The aim was a volume per atom of 18.50 Å³ for FeWSn2 (P2_1), within 0.03 Å³, by varying the biaxial strain in the (010) plane. Calculations used PBE in VASP. Only 0, +0.8, +1.6 and +2.4 % are available as settings for the runs.

At 0 %, the result is 18.16 Å³.
It is known that stretching a crystal usually gives it more volume. The result so far was too low, so the next setting was +1.6 %. This gave 18.51 Å³.
The search stops here, since the result matches 18.50 Å³ within the tolerance.
By interpolation, the value would be exactly 18.50 Å³ at about +1.554 %.